At which biaxial strain in the (001) plane does the density of ZnGaInTe4 (I-4) reach 5.625 g/cm³, within 0.030 g/cm³? Calculations with r2SCAN in VASP can answer this. Runs were possible at a fixed set of settings only. These were -3, -1.5, 0, +1.5 and +3 %.

A first calculation at 0 % gives 5.566 g/cm³.
The current value is too low. Here the physics helps, since stretching a crystal usually lowers its density. The next setting is therefore -3 %. It gives 5.828 g/cm³.
The target lies between the results at -3 % and 0 %. So we try -1.5 %, which lies in between. It gives 5.702 g/cm³.
So the search stops here. The results for -1.5 % and 0 %, which are neighbours, enclose 5.625 g/cm³. Still, neither is within the tolerance. The closer result belongs to 0 %: 5.566 g/cm³. A straight line between the two would meet the target at about -0.7 %.